The task is to find the share of As replaced by P at which GaAs (zinc blende) has a volume per atom of 23.011 Å³, within 0.070 Å³. The calculations are carried out with GFN1-xTB in tblite 0.8.0. The set of available settings is limited to 0, 25, 50 and 75 %.

At 0 %, the first calculation gives 24.101 Å³. At the extreme setting the value is too high. With no setting further out to try, the search has to continue on the opposite side, and 50 % is the next candidate. Its result is 23.174 Å³. That moved the value the right way, though not far enough. Going further, to 75 %, gives 22.822 Å³. No available setting meets the target. The results for the neighbouring settings 50 % and 75 % bracket 23.011 Å³, yet both lie outside the tolerance. The best we can do is 50 %, which gives 23.174 Å³, and linear interpolation puts the target at roughly 62 %.